We look for the share of Br replaced by Cl at which the lattice parameter c of Sr2IBr3 (P-6m2) equals 12.1895 Å, allowing a tolerance of 0.0020 Å. The answer comes from calculations with r2SCAN in VASP. Keep in mind that runs exist only for 0, 33.3, 66.7 and 100 %, so the answer must be one of these settings.

We begin at 100 %, where the calculation gives 11.8772 Å.

Run one used an extreme setting and fell short of the target. With only one direction left to try, 33.3 % came next and gave 12.1852 Å.

The last step went the right way but not far enough, so the next run goes further, to 0 %. It gives 12.1894 Å.

The value is within the tolerance, which completes the search after three runs.